Which strain along the line at right angles to a shortest lattice vector under uniaxial stress gives the wanted band gap for ZrHfSe4 (single layer)

The band gap of ZrHfSe4 (single layer) should come to 0.265 eV, within 0.010 eV. I searched for the strain along the line at right angles to a shortest lattice vector under uniaxial stress that does this, using PBE in VASP. Before these runs, the structures were relaxed with a different method, PBEsol. We can only run it at -2.4, -1.2, 0, +1.2 and +2.4 %.

I started at 0 %. That gave 0.382 eV. That is too high. One run doesn't tell which way to go, so I ran a second one at +2.4 %. It gave 0.430 eV. The result moved the wrong way. So the next run was at -2.4 %, on the other side. It gave 0.157 eV. The runs at -2.4 % and 0 % bracket the target. Next was -1.2 %, in between. That gave 0.271 eV. So -1.2 % does it, with 0.271 eV. In total I needed four runs. Interpolating between runs, exactly 0.265 eV would be reached at about -1.26 %.